This search determines the thickness of a film with (010) faces that brings the density of states near the Fermi level of Ta2WCN2 (Amm2) to 0.36 states/eV per atom (tolerance 0.03 states/eV per atom). Each run is a PBE calculation in Quantum ESPRESSO. Runs are available only at 4.6, 9.2, 13.8 and 18.4 Å.

Run 1 at 13.8 Å: 0.44 states/eV per atom. Too high, but one run gives no direction. A second run at 4.6 Å yields 0.98 states/eV per atom. Since the value moved away from the target, 18.4 Å on the other side comes next and yields 0.34 states/eV per atom. With 0.34 states/eV per atom at 18.4 Å, the target of 0.36 states/eV per atom is reached after three runs.